Our target is a uniaxial stress of 2.96 GPa for Y2ScInN4 (C2/m), with a tolerance of 0.60 GPa. The quantity to vary is the strain along [001] under uniaxial stress. Calculations are done with PBEsol in the unnamed plane-wave code. The allowed settings are -2.4, -1.2, +1.2 and +2.4 %, and no others.

The first run is at -1.2 %. It gives -3.28 GPa. Physics helps here: more stretching needs more tensile stress. The current value is too low. So we move to +1.2 %. Its result is 3.10 GPa. The tolerance is met. The search took two runs.